The task is to find the pressure at which FeNi2Ir (Pmm2) has a mean nearest-neighbour distance of 2.505 Å, within 0.003 Å. The runs use CHGNet 0.3.0 in the chgnet package. At settings other than 0, 3, 6 and 12 GPa, no runs are possible.

The first run, at 12 GPa, gives 2.461 Å. The value so far is too low. Since pressure usually brings the atoms closer together, the next setting is 6 GPa, which gives 2.488 Å. From the last two runs, a linear estimate gives about 2.2 GPa. Of the settings available, 3 GPa is nearest: 2.504 Å. Since this lies within the tolerance of the target value, no further runs are needed.